At what share of Ga replaced by Al does the lattice parameter a of Ga2TeS2 (I4_1md) come to 7.0599 Å, within 0.0030 Å? To answer this, we ran calculations with PBEsol in SIESTA 5.4.2 at a sequence of settings. Only the settings 0, 25, 50, 75 and 100 % were available for runs, and no values between them have been computed.

Our starting point was 75 %, where the calculation gave 7.0489 Å. As the value fell short of the target and one point could not show the way, we added a run at 25 %, which returned 7.0739 Å. Following a straight line through the previous two results, we expected to meet the target at about 53 %. The closest available setting, 50 %, gave 7.0608 Å. Since this is within the tolerance, the search was complete.